# Density of states near the Fermi level across crystals of space group Pnma: a targeted search

Among 8 crystals of space group Pnma, one is sought whose density of states near the Fermi level lies within 0.007 states/eV per atom of 0.298 states/eV per atom. Each candidate is calculated in turn with LDA in GPAW 26.7.0. Geometries were taken from a prior relaxation with PBE. The mean atomic mass of each candidate is already known and is listed below.

\begin{tabular}{lr}
\hline
candidate & mean atomic mass (u) \\
\hline
TiSi & 38.0 \\
TiB & 29.3 \\
WP & 107.4 \\
NiGe & 65.7 \\
GaAu & 133.3 \\
NiSi & 43.4 \\
PtSi & 111.6 \\
HfSi & 103.3 \\
\hline
\end{tabular}

Earlier work on crystals of space group Pnma shows that a higher mean atomic mass is mostly found together with a lower density of states near the Fermi level, and this is used to direct the search.

HfSi is calculated first, giving a density of states near the Fermi level of 0.226 states/eV per atom.

This is too low, so a crystal with a lower mean atomic mass is taken next: NiGe, with 65.7 u. It gives 0.301 states/eV per atom.

The result matches the target of 0.298 states/eV per atom, so this crystal is the one looked for, found after two runs.